# Finding the pressure that gives CO2 (Cmce) the wanted effective hole mass

At which pressure does CO2 (Cmce) have an effective hole mass of 2.191 mₑ? We accept a deviation of 0.050 mₑ. The calculations use HSE06+D3 in VASP 6.6.1. The available settings are 0, 2, 4 and 6 GPa. No other values can be used.

Run 1 is at 0 GPa. We get 2.993 mₑ.

The first setting was at the edge of the range. Its result is too high. The remaining settings all lie on one side of it. Next comes 4 GPa, which gives 2.174 mₑ.

We are close enough to 2.191 mₑ now, so we stop. In total we made two runs.

Between the runs, interpolation gives exactly 2.191 mₑ at about 3.92 GPa.